### Mean nearest-neighbour distance of Ti5Al2C3 (R-3m) as a function of strain along [0001] under uniaxial stress

For Ti5Al2C3 (R-3m), the strain along [0001] under uniaxial stress is varied until the mean nearest-neighbour distance is within 0.0005 Å of 2.2545 Å. The runs use PET-MAD-S 1.6 in UPET. No runs can be made at settings other than -1, -0.5, 0, +0.5 and +1 %.

At +0.5 %, the first calculation gives 2.2616 Å. The value so far is too high. Since stretching a crystal usually moves its atoms apart, the next setting is -0.5 %, which gives 2.2569 Å. From a straight line through the two latest points, the target lies at about -1.01 %. At -1 %, the nearest setting, the result is 2.2546 Å. This is within the tolerance, and the search ends here.